Search over 9 crystals that contain oxygen for an elastic constant C11 of 292.30 GPa within 4.00 GPa. Method: MACE-MPA-0 in MACE 0.3.16, one candidate per run.

Each candidate's volume per atom, taken from earlier calculations, is listed below.

| candidate | structure | volume per atom (Å³) |
|---|---|---|
| LaAl2BO6 | R32 | 10.32 |
| NaLaSn2O6 | P4/mmm | 13.59 |
| ZrSi2GeO8 | I-42m | 10.27 |
| Hg2Ir2O7 | Fd-3m | 12.69 |
| Sn2As2O7 | Fd-3m | 12.64 |
| Ca2CuSbO4 | P4/mmm | 14.15 |
| Ba2SrNb3O9 | P-3m1 | 14.05 |
| ScAl2InO6 | P-3m1 | 10.94 |
| ScAl3O6 | P-3m1 | 9.97 |

Guide: for crystals that contain oxygen, earlier results show a lower elastic constant C11 mostly where the volume per atom is larger. The first run, for NaLaSn2O6, gives 280.19 GPa. Too low. Next is Hg2Ir2O7, whose volume per atom is smaller (12.69 Å³). Result: 225.68 GPa. Hg2Ir2O7 contradicts the rule of thumb, moving away from the target. The volume per atom is not all that counts, and the search goes on. Since the value is too low, the search moves to a smaller volume per atom. ZrSi2GeO8, with 10.27 Å³, gives 323.65 GPa. A straight line through the last two results puts the target at a volume per atom of about 11.04 Å³. Nearest among those left is ScAl2InO6 (10.94 Å³), which gives 289.79 GPa. The result meets 292.30 GPa within the tolerance, and this crystal is the one looked for.